The aim is to find the biaxial strain in its plane at which SnS2 (single layer) reaches an electron affinity of 5.069 eV, to within 0.007 eV. We use HSE06@PBE calculations, run in GPAW. The crystal structures used here had been relaxed beforehand with PBE. We can only run the calculation at 0, +0.75, +1.5 and +3 %.

We start at 0 %, which gives 5.030 eV.

A first run at the outermost setting gave a value that was too low. The only way to go from there is toward the other end, so we tried +0.75 % next and got 5.070 eV. This meets the target of 5.069 eV within the tolerance, so no further runs are needed.